The aim was to find the biaxial strain in the (010) plane at which the density of Si2Ge7Sn3 (Cm) reached 5.032 g/cm³, within 0.009 g/cm³. Each run was a GFN1-xTB calculation in tblite 0.8.0. No runs were possible at settings other than -2, -1, 0, +1 and +2 %.

The search began at 0 %, which gave 4.964 g/cm³. The value so far was too low. Since stretching a crystal usually lowers its density, the next run used −1 %, which gave 5.012 g/cm³. Continuing the same way, the next run was made at −2 %, giving 5.057 g/cm³. No setting met the target. The target of 5.032 g/cm³ lay between the results for the neighbouring settings −2 % and −1 %, but neither result was within the tolerance. The closest was −1 %, with 5.012 g/cm³. A straight line between the two results reaches the target at about −1.4 %.